Which of the crystals that contain gallium has the volume per atom we want

Out of 10 crystals that contain gallium, which one has a volume per atom of 19.2 Å³, within 0.8 Å³? We calculate volume per atom one candidate at a time with PET-OMAD-S in UPET.

Here's the mean atomic mass of each candidate, which we already know:

```
candidate    structure  mean atomic mass (u)
Y2Sc4AlGaN8       Cmmm                 35.40
Li3GaPbTe4       P-43m                 89.79
Y2GaSn2Bi         Amm2                115.66
Ga4Cl7            R-3m                 47.91
AlGa3Sb2P2        Pmm2                 67.70
ZnGaInTe4          I-4                108.62
Ga3In2As3N2       Imm2                 69.16
Sc3Ga3WO12          R3                 37.89
Ga3Au            Fm-3m                101.53
AlGa5N6           P31m                 38.30
```

Here's a helpful pattern: among crystals that contain gallium, the mean atomic mass and the volume per atom tend to rise together. A higher mean atomic mass mostly means a larger volume per atom.

First up is AlGa5N6: 11.2 Å³.

Too low. Next is Ga3In2As3N2, whose mean atomic mass is higher at 69.16 u, and it gives 19.4 Å³.

This one meets the target of 19.2 Å³ within the tolerance, which makes it the crystal we were after.